This section describes a search for the biaxial strain in the (010) plane that brings the volume per atom of Al4SbAs3 (Cm) to 24.735 Å³, with a tolerance of 0.020 Å³. All runs use SevenNet-l3i5+D3(BJ) in SevenNet 0.13.0. Runs are restricted to the settings -0.5, 0, +0.5 and +1 %.

A first calculation at 0 % yields 24.579 Å³. Because stretching a crystal usually gives it more volume and the current value is too low, +0.5 % is chosen for the next run. It yields 24.722 Å³. This is within the tolerance around the target of 24.735 Å³, and the search is ended after two runs.